Runs with PBEsol in SIESTA 5.4.2 were used to locate the biaxial strain in the (001) plane at which the volume per atom of Fe3Ni (C2/m) equals 11.123 Å³ to within 0.010 Å³. The set of possible settings is fixed: -1.6, -0.8, 0, +0.8 and +1.6 %.

I started at 0 %, which gives 11.011 Å³. So far the value is too low. The next setting follows from the fact that stretching a crystal usually gives it more volume, which points to +1.6 %. Its result is 11.122 Å³. That meets the target within the tolerance, and the search ends there.